Target: a mean nearest-neighbour distance of 2.542 Å ± 0.001 Å for TiVSi2 (Immm). The setting varied is strain along [001] under uniaxial stress, and each run is a PBEsol calculation in VASP 6.6.1. The available settings are limited to 0, +1, +2 and +3 %.

Starting at 0 %, the value obtained is 2.518 Å. The value so far is too low. Since stretching a crystal usually moves its atoms apart, the next run used +1 %, which gave 2.526 Å. Drawing a straight line through the last two results puts the target near +3.0 %. At +3 %, the nearest setting available, the value is 2.542 Å. The value is accepted, being within the tolerance, and the search ends.

Below is a complete list of the runs described in this section, in chronological order.

\begin{tabular}{lr}
\hline
strain (\%) & mean nearest-neighbour distance (Å) \\
\hline
0 & 2.518 \\
1 & 2.526 \\
3 & 2.542 \\
\hline
\end{tabular}